Finding a target bulk modulus among crystals of three elements

The aim was to find which of 11 crystals of three elements had a bulk modulus of 159.4 GPa, within 10.0 GPa. The bulk modulus was calculated for one candidate at a time with PBEsol in VASP 6.6.1. For each candidate, the volume per atom from earlier calculations is given here.

| candidate | volume per atom (Å³) |
|---|---|
| ZrCo2Sn (Heusler) | 14.911 |
| CsGeF3 (R3c) | 20.863 |
| Hg5Te2Se3 (R3m) | 31.219 |
| Lu2MgAl (Heusler) | 22.436 |
| Al3AsP2 (P3m1) | 21.254 |
| TaV3C4 (Pm-3m) | 9.428 |
| VWC2 (P-3m1) | 9.797 |
| CaBe2As2 (P-3m1) | 17.307 |
| Al4BiSb3 (Pmm2) | 29.963 |
| Ge2N2O (Cmc2_1) | 13.850 |
| AlFeRe2 (Pmmm) | 13.351 |

Among crystals of three elements, a larger volume per atom mostly went with a lower bulk modulus in earlier results, and the search made use of this.

1. First, AlFeRe2 was calculated, giving 263.8 GPa.
2. The result was above the target, and the next candidate was chosen with a larger volume per atom. This was CsGeF3 (20.863 Å³), which gave 12.8 GPa.
3. From the last two results, a straight line pointed to a volume per atom of about 16.476 Å³. The remaining crystal closest to this was CaBe2As2, with 17.307 Å³. Its result was 75.0 GPa.
4. A straight line through the last two results put the target at a volume per atom of about 12.482 Å³. Of the crystals left, Ge2N2O came nearest (13.850 Å³), and it gave 79.9 GPa.

The search closed without a result. From the values obtained and the rule that guided the choice of candidates, the volume per atom sought lay between 13.351 Å³ and 13.850 Å³. Of the candidates still untried, none fell between these limits. Among the crystals computed, Ge2N2O was closest, at 79.9 GPa.